Selection of a crystal by effective hole mass from crystals that contain tellurium

To identify which of 11 crystals that contain tellurium reaches an effective hole mass of 0.29 mₑ, within 0.02 mₑ, the candidates are calculated in turn with LDA in VASP. Structures relaxed previously with PBEsol were used for these calculations. Values of the band gap, obtained in earlier calculations, are given for each candidate in the following table.

| candidate | band gap (eV) |
|---|---|
| Zn3TeO6 (R3) | 1.20 |
| Zn4TeSe3 (P-43m) | 0.91 |
| AlInCdTe4 (I-4) | 1.10 |
| Al2Ga2CdHgTe8 (C2) | 1.11 |
| AlGaHgTe4 (I-4) | 1.04 |
| Mg2ZnPbTe4 (Cm) | 1.02 |
| Ge2SnTe2Se (P3m1) | 0.33 |
| Cd5Te4Se (I-4) | 0.50 |
| KNaLi2Te2 (Pccm) | 2.19 |
| AlGaCdTe4 (I-4) | 1.25 |
| Zn4Te3Se (P-43m) | 0.94 |

It is known from earlier results for crystals that contain tellurium that the effective hole mass is mostly larger when the band gap is larger. The search is directed accordingly. For AlGaHgTe4, taken first, the effective hole mass is found to be 0.20 mₑ. Too low a value is obtained, so the search moves to a larger band gap. For AlInCdTe4, with 1.10 eV, the result is 0.21 mₑ. The result falls short of the target, and a candidate with a larger band gap is therefore chosen, namely Zn3TeO6 (1.20 eV). It yields 1.85 mₑ. The value lies above the target. The next candidate, Al2Ga2CdHgTe8, has a smaller band gap (1.11 eV) and yields 0.22 mₑ. From the results so far and the rule that guided the search, the wanted crystal is expected to have a band gap between 1.11 eV and 1.20 eV. No untried candidate falls in this range, so the search is ended here. The closest result was obtained for Al2Ga2CdHgTe8, with 0.22 mₑ.